Selecting from crystals that contain lanthanum by band gap

One at a time, 15 crystals that contain lanthanum are calculated with r2SCAN in VASP 6.6.1 until one has a band gap of 4.28 eV, within 0.20 eV. All structures had first been relaxed, using PBEsol. The table lists the known mean atomic mass of every candidate.

\begin{tabular}{lr}
\hline
candidate & mean atomic mass (u) \\
\hline
LaAlO3 (I4/mcm) & 42.8 \\
SrLaGa8 (C2/m) & 78.4 \\
La2HgSi2Pb (Imm2) & 123.6 \\
LaCeAu2Bi2Sb2 (Pmm2) & 166.8 \\
BaLa2ZrO6 (P2\_1/c) & 60.2 \\
La3AlFe2O9 (Cmmm) & 46.6 \\
Cs2NaLaBr2Cl4 (P4/mmm) & 72.9 \\
Sr2LaTaO6 (Pmm2) & 59.1 \\
La2CrFeO6 (R-3) & 48.2 \\
LaFeBi2O6 (R3) & 70.9 \\
LaYScAlO6 (R3) & 39.6 \\
LaHg2 (P6/mmm) & 180.0 \\
LaYHf2O7 (Imma) & 63.3 \\
KLaHf2O6 (P4/mmm) & 63.1 \\
Ba2LaVO6 (C2/m) & 56.1 \\
\hline
\end{tabular}

For crystals that contain lanthanum, earlier results link a higher mean atomic mass to lower values of band gap in most cases, which guides the choice of candidate.

The first result, for LaCeAu2Bi2Sb2, is 0.00 eV.

The value is too low, so LaYHf2O7 is tried next for its lower mean atomic mass of 63.3 u. It gives 4.37 eV.

Being close enough to 4.28 eV, this crystal ends the search.